**Exercise: matching a change in volume per atom within a set of arsenic-doped crystals**

Suppose a change in volume per atom of -2.5 % is required, within 0.3 %. Which of 10 arsenic-doped crystals provides it? We calculate candidates one at a time, using VASP with PBE. Earlier calculations give the following values of distance to the site's neighbours for the candidates.

| candidate | crystal structure | defect | mean distance to neighbours (Å) |
|---|---|---|---|
| HfSiC2 | P3m1 | As-doped, cell of 32 atoms | 2.2412 |
| Mo3Sb7 | Im-3m | As-doped, cell of 40 atoms | 2.8785 |
| Re3MoTe4S4 | R3m | As-doped, cell of 24 atoms | 2.6207 |
| Mg3P2 | Ia-3 | As-doped, cell of 40 atoms | 2.6511 |
| Pb6Te5Se | C2/m | As-doped, cell of 24 atoms | 3.0542 |
| Li8S3O | Pm-3m | As-doped, cell of 48 atoms | 2.5621 |
| AlGa2N3 | P3m1 | As-doped, cell of 36 atoms | 2.3142 |
| MgCd2Te3 | P3m1 | As-doped, cell of 24 atoms | 2.6420 |
| BP | I-4m2 | As-doped, +1.6% biaxial strain in the (001) plane, cell of 32 atoms | 2.0676 |
| Cd3HgSe2S2 | Pmm2 | As-doped, cell of 32 atoms | 2.6010 |

Since earlier results for arsenic-doped crystals show that a larger distance to the site's neighbours mostly comes with a smaller change in volume per atom, the distance to the site's neighbours serves as a guide.

We begin with As-doped Re3MoTe4S4 and obtain -0.7 %.

To bring the result down, the search picks a crystal with a larger distance to the site's neighbours: As-doped Mo3Sb7 (2.8785 Å). It gives -0.8 %.

Too high, then. Next is As-doped Pb6Te5Se, whose distance to the site's neighbours of 3.0542 Å is larger, and it yields -2.4 %.

That result matches the target of -2.5 %, and the search stops after three runs.